Which of 12 crystals that contain antimony has a degree of spin polarisation near the Fermi level of 54.8 %, within 3.0 %? The degree of spin polarisation near the Fermi level is calculated with SCAN in VASP, one candidate at a time. Geometries come from a prior relaxation with PBEsol.

Known mean atomic mass of the candidates:

```
candidate   structure  mean atomic mass (u)
Mn2Pt2SnSb        R3m                123.42
VPb2SbO6         Amm2                 68.31
Fe3WSb4          P2/m                104.80
Sr2CuSbO6       Fm-3m                 45.65
Cr3WSb4          P2/m                103.36
VPb2SbO6         Pmm2                 68.31
CrSb        NiAs type                 86.88
Cr2Pt2SnSb        R3m                122.44
BaMn2Sb2       I4/mmm                 98.15
Co3Pd3Sb2        P4mm                 92.45
Sr2VSbO6       P4/mmm                 44.39
LaFe2SbO6         R32                 46.84
```

In earlier results for crystals that contain antimony, the degree of spin polarisation near the Fermi level is mostly lower where the mean atomic mass is higher. Candidates are chosen accordingly. Starting with VPb2SbO6 (Pmm2) gives 68.7 %. To bring the value down, Co3Pd3Sb2 with a higher mean atomic mass (92.45 u) is calculated next: 15.5 %. Too low, hence a lower mean atomic mass. CrSb, at 86.88 u, gives 54.6 %. The result is within the tolerance, and this crystal is the one sought.